At what share of Hf replaced by Zr does the lattice parameter c of Hf3TiO8 (Immm) reach 6.763 Å, to within 0.004 Å? We answer this with calculations using PBEsol in VASP. Only the settings 0, 33.3, 66.7 and 100 % are open to calculation, so the search proceeds over this list alone.

The first run, at 33.3 %, gives 6.750 Å.
We are below the target and do not yet know the direction to move in, so we calculate at 100 % as well and get 6.776 Å.
The straight line through the two latest runs meets the target at about 67 %. Taking the nearest available setting, 66.7 %, we find 6.756 Å.
The search therefore ends without a setting that satisfies the tolerance. Between the neighbouring settings 66.7 % and 100 % the result passes through the target of 6.763 Å, but neither run lands close enough to it. The best we can offer is 66.7 %, with 6.756 Å. Interpolating linearly between the two results, we would expect to reach the target at about 78 %.

The following table brings the runs together in the order in which they were made, so the steps of the exercise can be followed at a glance.

```
share replaced (%)  c (Å)
33.3                6.750
100                 6.776
66.7                6.756
```